# Finding the biaxial strain in the (001) plane that gives BiVO4 (I4_1/amd) a prescribed minimum direct gap

At what biaxial strain in the (001) plane does the minimum direct gap of BiVO4 (I4_1/amd) come to 2.594 eV? A result within 0.020 eV is accepted, and each run is made with PBEsol in GPAW. Prior to these calculations, each crystal structure was relaxed with r2SCAN. It is assumed that runs are possible at -2.4, -1.2, 0, +1.2 and +2.4 % and at no other settings.

A first run is made at 0 %, and a value of 2.474 eV is obtained. The value falls short of the target, but one run does not show which way to go. A further run at +2.4 % is made, and 2.692 eV is obtained. Drawing a straight line through the two most recent results places the target at about +1.3 %. The calculation is carried out at +1.2 %, the setting closest to this, giving 2.586 eV. The value of 2.586 eV at +1.2 % is close enough to 2.594 eV, so no further runs are required.